A screen of crystals of three elements by effective hole mass

The goal was to find, among 9 crystals of three elements, a crystal with an effective hole mass of 1.8 mₑ, give or take 0.1 mₑ. Candidates were calculated one by one with LDA in CP2K 2026.2. The atomic positions and cells came from an earlier relaxation with PBEsol.

Below are the candidates together with their minimum direct gap, as found in earlier calculations.

```
candidate         minimum direct gap (eV)
Al3InO6 (R3)                        3.703
AlInO3 (R-3c)                       2.062
Al4AsP3 (R3m)                       2.193
GaInSe2 (Pmn2_1)                    1.015
Ge3N2O3 (Cmc2_1)                    1.230
La2MgO4 (I4/mmm)                    2.455
GaAlAs2 (Pmc2_1)                    0.892
PbGeO3 (C2/m)                       1.365
MgZnSe2 (R3m)                       1.399
```

This rule held for crystals of three elements in earlier results: those with a larger minimum direct gap mostly had a larger effective hole mass. It shaped the order of the search. The calculation for GaAlAs2, the first candidate, gave 0.2 mₑ. Since the value was below the target, Al4AsP3 was tried next, with a larger minimum direct gap of 2.193 eV. The result was 0.3 mₑ. That was too low, so the next candidate had a larger minimum direct gap: Al3InO6, with 3.703 eV. It gave 2.2 mₑ. With the result too high, the next pick was La2MgO4, whose minimum direct gap was smaller at 2.455 eV. It gave 1.8 mₑ. This was the crystal in question, since its value lay within the tolerance of the target.